Among 11 crystals that contain boron, we look for a minimum direct gap of 0.9 eV, within 0.2 eV. Calculations with PW91 in GPAW 26.7.0 handle one candidate at a time. A separate method, PBEsol, was used to relax the structures first.

The mean atomic mass of each candidate is known in advance, as the table shows:

```json
[
  {"candidate": "BN", "structure": "zinc blende", "mean atomic mass (u)": 12.41},
  {"candidate": "InB5As6", "structure": "Cm", "mean atomic mass (u)": 51.53},
  {"candidate": "TiHgB2O6", "structure": "R-3", "mean atomic mass (u)": 36.61},
  {"candidate": "BaTiB2O6", "structure": "R-3", "mean atomic mass (u)": 30.28},
  {"candidate": "GaB2P3", "structure": "I-4m2", "mean atomic mass (u)": 30.71},
  {"candidate": "Ga2InBN4", "structure": "Pm", "mean atomic mass (u)": 40.14},
  {"candidate": "GaInBP3", "structure": "P3m1", "mean atomic mass (u)": 48.05},
  {"candidate": "InBN2", "structure": "P3m1", "mean atomic mass (u)": 38.41},
  {"candidate": "SnPbB2O6", "structure": "R-3", "mean atomic mass (u)": 44.35},
  {"candidate": "B2O3", "structure": "P3_121", "mean atomic mass (u)": 13.92},
  {"candidate": "RbBe2BO3F2", "structure": "R32", "mean atomic mass (u)": 22.26}
]
```

Earlier results for crystals that contain boron show a pattern. Those with a higher mean atomic mass mostly have a smaller minimum direct gap. That helps steer the search. The first calculation is for Ga2InBN4. It yields 1.4 eV. That is too high, so the next candidate should have a higher mean atomic mass. The choice is SnPbB2O6, whose mean atomic mass is 44.35 u. It gives 3.9 eV. With SnPbB2O6, the value went the wrong way. The mean atomic mass clearly does not tell the whole story. We continue. With the result too high, we turn to InB5As6, which has a higher mean atomic mass (51.53 u). Result: 1.0 eV. The result falls within the tolerance. This is the crystal the search set out to find.